I looked for the share of N replaced by C at which the lattice parameter b of ZrN (rock salt) reaches 3.329 Å, within 0.004 Å, by calculating it with PBE in Quantum ESPRESSO. Only 0, 33.3, 66.7 and 100 % can be used as settings.

The first run, at 66.7 %, gives 3.306 Å. The first result lies below the target. To find out which way to go, I made a second run at 33.3 % and obtained 3.280 Å. Drawing a straight line through the two most recent results puts the target at roughly 96 %. The nearest setting I can use is 100 %. It gives 3.329 Å. This falls within the tolerance, which ends the search after three runs.

The table below lists all runs described above, in the order in which I carried them out.

| share replaced (%) | b (Å) |
|---|---|
| 66.7 | 3.306 |
| 33.3 | 3.280 |
| 100 | 3.329 |